# Searching films that contain sulfur for a given surface energy

I ask which of 13 films that contain sulfur has a surface energy of 1.60 J/m², within 0.04 J/m², and calculate the surface energy for one candidate at a time with PET-MAD-S 1.6 in UPET. The following table collects the mean nearest-neighbour distances of the candidates, taken from earlier calculations.

```
candidate,crystal structure,film,mean nearest-neighbour distance (Å)
ThSO(100),P4/nmm,5.9 Å,2.4683
CdPbTeS(11-20),R3m,4.3 Å,2.6483
Cs2RbKS6(010),Cm,15.3 Å,2.5709
HgS(110),zinc blende,10.4 Å,2.5156
Mg2Cd2HgS5(11-20),R3m,8.2 Å,2.4370
SnPb2TeS2(11-20),P3m1,4.3 Å,2.7109
RbLiS(100),P4/nmm,10.9 Å,2.6954
Cd3Se2S(11-20),P-3m1,3.9 Å,2.5377
CdBiS2Br(010),C2/m,4.0 Å,2.5813
MgCd2S3(100),Pmn2_1,8.2 Å,2.4379
V5S4(101),I4/m,11.8 Å,2.3236
SnPb4SeS4(100),I4mm,8.5 Å,2.7352
PbS(001),rock salt,8.9 Å,2.8924
```

For films that contain sulfur, earlier results show that a lower surface energy mostly comes with a larger mean nearest-neighbour distance. This guides my choice among the candidates.

Beginning with CdBiS2Br(010), I get 0.24 J/m². Since the result lies below the target, I choose a candidate with a smaller mean nearest-neighbour distance. It is V5S4(101) (2.3236 Å), and the result is 1.59 J/m². This is the crystal I was looking for.